The task is to pick out, from 8 crystals with the cubic perovskite structure, one with a net spin moment per atom of 0.18 μB within 0.02 μB. The candidates are calculated singly with PBEsol in FLEUR MaX-R8.1. Before these calculations, we relaxed all structures with r2SCAN. Earlier calculations already give the density of states near the Fermi level of each candidate, listed below.

```
candidate,DOS within 0.2 eV of the Fermi level (states/eV per atom)
BiFeO3,0.516
LaMnO3,0.236
SrRuO3,0.607
BaFeO3,0.231
CrPbO3,0.599
RuBiO3,0.746
LaFeO3,0.474
BaRuO3,0.618
```

Earlier results for crystals with the cubic perovskite structure show that those with a higher density of states near the Fermi level mostly have a smaller net spin moment per atom. We use this to guide the choice.

1. The first candidate is BiFeO3, and it gives 0.60 μB.
2. The value is too high, so we went for RuBiO3, which has a higher density of states near the Fermi level of 0.746 states/eV per atom. It gives 0.19 μB.

So this is the crystal we were looking for, and the search ends after two runs.